Which of 9 crystals of space group P3m1 that contain oxygen has a formation energy of −2.093 eV/atom, within 0.070 eV/atom? We calculate the formation energy one candidate at a time with PBE in VASP. Below is the mean nearest-neighbour distance of each candidate, as obtained in earlier calculations.

```
candidate     mean nearest-neighbour distance (Å)
BaZr2TiPb2O9                                2.139
CaZnO2                                      2.076
Ba2Zr2TiPbO9                                2.172
GeSn3O8                                     1.846
SrLiLaZr3O9                                 2.108
NaMn7O7F                                    2.081
ZrNbSnO6                                    2.143
La2LuYO6                                    2.337
MgBe3O4                                     1.666
```

The choice is guided by earlier results for crystals of space group P3m1 that contain oxygen: where the mean nearest-neighbour distance is larger, the formation energy is mostly lower. The calculation for BaZr2TiPb2O9, the first candidate, yields a formation energy of −2.700 eV/atom. The result falls short of the target. We move to a smaller mean nearest-neighbour distance and take CaZnO2 (2.076 Å), which yields −2.061 eV/atom. This is within the tolerance, so this crystal is the one sought.